## On the choice of strain along [11-20] under uniaxial stress for a given volume per atom of GaN (wurtzite)

The aim is to find the strain along [11-20] under uniaxial stress at which the volume per atom of GaN (wurtzite) reaches 11.44 Å³, within 0.01 Å³. This is determined by a series of r2SCAN calculations in the unnamed plane-wave code. Calculations are available only at the following settings: -1.2, 0, +1.2 and +2.4 %.

The first run, at 0 %, gives 11.37 Å³. So far the value is too low. It is known that stretching a crystal usually gives it more volume. The search therefore moves to +2.4 %, and the result is 11.51 Å³. A straight line through the last two results reaches the target at about +1.2 %. The nearest available setting, +1.2 %, gives 11.44 Å³. The target of 11.44 Å³ is thereby met within the tolerance, and the search stops here.

The complete set of runs, arranged in the order in which they were made, is given in the table below.

| strain (%) | volume per atom (Å³) |
|---|---|
| 0 | 11.37 |
| 2.4 | 11.51 |
| 1.2 | 11.44 |